Selecting from crystals of space group P4mm by maximum zone-centre phonon frequency without LO shift

The task is to find, among 12 crystals of space group P4mm, a crystal with a maximum zone-centre phonon frequency without LO shift of 810.7 cm⁻¹ within 20.0 cm⁻¹. We use PBEsol in VASP and treat the candidates one by one. The table below lists the mean nearest-neighbour distance for every candidate, taken from earlier calculations.

```
candidate   mean nearest-neighbour distance (Å)
NaLiCu2Se2                               2.6048
CsTlICl                                  3.1818
TaAlCoRu                                 2.5870
Al3CoNiRu                                2.4939
Nb2CuRu                                  2.6463
SrTi2SnO6                                2.0133
Zr2Nb2CN                                 2.1985
CsInBrCl                                 3.3868
Mg2ZnHgSe4                               2.6277
TiAlRhRu                                 2.5939
TiTaCuRu                                 2.6266
TiPbSO2                                  2.1344
```

The choice of the next candidate follows a trend seen in earlier results for crystals of space group P4mm: a larger mean nearest-neighbour distance mostly comes with a lower maximum zone-centre phonon frequency without LO shift.

The first candidate is Zr2Nb2CN, and its maximum zone-centre phonon frequency without LO shift comes out as 563.3 cm⁻¹. Since the result falls short of the target, the next candidate has a smaller mean nearest-neighbour distance. We take SrTi2SnO6 (2.0133 Å) and find 797.9 cm⁻¹. With this crystal the search reaches its goal. It takes two runs in all.